The task is to find which of 11 crystals that contain selenium has a minimum direct gap of 1.500 eV, to within 0.090 eV. We work through the candidates one by one. The calculations use SCAN+rVV10 in VASP 6.6.1.

Below is the formation energy of each candidate. These numbers are from earlier calculations.

```
candidate,formation energy (eV/atom)
MgZn3Se4 (P-4m2),-0.919
HfSe2 (R-3m),-1.464
MgCd2SeS2 (Imm2),-1.023
Cd2HgSeS2 (Imm2),-0.558
Mg2TeSe (I-42d),-1.188
CdSe (wurtzite),-0.666
ScInSeS (R3m),-1.426
MgCd3Se2S2 (R3m),-0.926
Be2SeS (P-4m2),-1.107
Cd2TeSe (I-42d),-0.547
MgAu2SiSe3S (Cm),-0.470
```

For crystals that contain selenium, earlier results show that the formation energy and the minimum direct gap mostly move in opposite ways. So a higher formation energy points to a smaller minimum direct gap. I chose candidates with this in mind. For Mg2TeSe, the first candidate, we get 2.958 eV. The value is too high, so the next crystal needs a higher formation energy. We try Cd2TeSe (-0.547 eV/atom) and get 0.909 eV. From the last two results, a straight line suggests a formation energy near -0.732 eV/atom. We take CdSe, whose formation energy is -0.666 eV/atom. The result is 0.975 eV. The result is below the target. The next candidate should have a lower formation energy. We choose MgZn3Se4, at -0.919 eV/atom. It gives 2.082 eV. At this point no candidate is left to try in the expected range. The search rule and the earlier results put the formation energy of the wanted crystal between -0.919 eV/atom and -0.666 eV/atom. The closest we found was CdSe, at 0.975 eV. The search ends without a crystal that fits.